Which of the crystals of space group P4mm that contain ruthenium comes closest to a target shear modulus

The question is which of 12 crystals of space group P4mm that contain ruthenium has a shear modulus of 64.63 GPa, within 1.00 GPa. The shear modulus is calculated with PET-OMat-S in UPET 0.3.1, one candidate at a time.

For each candidate, the formation energy is available from earlier calculations:

```
candidate      formation energy (eV/atom)
TaAlNiRu                          -0.4620
Al3CoPtRu                         -0.7686
Ru4BiP                             0.2461
Nb2CuRu                           -0.0189
Ru4SbP                             0.0184
CoRuSi2                           -0.4344
HfTiRu3                           -0.1784
AlGaCu2Rh2Ru2                     -0.1885
NbCuRhRu                          -0.1850
TaInCoRu                          -0.2111
TiAlIrRu                          -0.8948
Ru4AsP                            -0.1096
```

The choice is guided by a trend seen in earlier results for crystals of space group P4mm that contain ruthenium: a higher formation energy mostly goes with a lower shear modulus.

First up is Al3CoPtRu, which gives 87.06 GPa. Since the result is above the target, I picked CoRuSi2, with a higher formation energy of -0.4344 eV/atom, and got 74.98 GPa. The last two results, joined by a straight line, reach the target at a formation energy of about -0.1481 eV/atom. So next is HfTiRu3, with -0.1784 eV/atom, giving 64.31 GPa. This crystal matches 64.63 GPa within tolerance, which ends the search.